The aim is to find the strain along [1-100] under uniaxial stress that brings the Fermi velocity of MoN (WC type) to 6.528 ×10⁵ m/s, within 0.010 ×10⁵ m/s. This is done by a sequence of calculations with LDA in CP2K. The settings open to calculation are restricted to -2, -1, 0, +1 and +2 %.

The first run, at +1 %, gives 6.411 ×10⁵ m/s. Because the value is too low and the direction of the required change is not yet known, a second calculation is performed at +2 %. The result is 6.337 ×10⁵ m/s. From a straight line through the two most recent results, the target is expected at about −0.6 %. At −1 %, the closest setting available, 6.526 ×10⁵ m/s is obtained. The deviation from the target of 6.528 ×10⁵ m/s is within the tolerance, so the search stops here, after three runs in all.